### Crystals of space group R3m: screening by volume per atom

Which of 13 crystals of space group R3m has a volume per atom of 10.1 Å³, within 0.7 Å³? Candidates are calculated one at a time with r2SCAN in the unnamed plane-wave code. Known mean atomic mass for all candidates:

<table>
<tr><th>candidate</th><th>mean atomic mass (u)</th></tr>
<tr><td>ZrTiSiN</td><td>45.30</td></tr>
<tr><td>RbYb2TlSe2S2</td><td>107.25</td></tr>
<tr><td>Ga2SbP</td><td>73.05</td></tr>
<tr><td>TiWGe</td><td>101.45</td></tr>
<tr><td>TiWN</td><td>81.90</td></tr>
<tr><td>Zn2Pb2As3P</td><td>100.11</td></tr>
<tr><td>Zn3CdO4</td><td>46.57</td></tr>
<tr><td>ZrAlCN</td><td>36.06</td></tr>
<tr><td>NbVCN</td><td>42.47</td></tr>
<tr><td>RbKNb2O6</td><td>40.64</td></tr>
<tr><td>CuSiAsS</td><td>49.65</td></tr>
<tr><td>Ge11Pb3</td><td>101.47</td></tr>
<tr><td>TiCuO2</td><td>35.85</td></tr>
</table>

Among crystals of space group R3m, a higher mean atomic mass has mostly gone with a larger volume per atom in earlier results, so the choice is made with that in mind. A first calculation on TiWN returns 12.1 Å³. Above target, so the next pick is CuSiAsS, whose mean atomic mass, 49.65 u, is lower. Result: 19.0 Å³. Against expectation, CuSiAsS lands further from the target. Clearly mean atomic mass is not the only factor, and the search continues. With the value too high, TiCuO2 comes next for its lower mean atomic mass of 35.85 u, and it gives 10.1 Å³. Found it. This crystal meets the tolerance after three runs.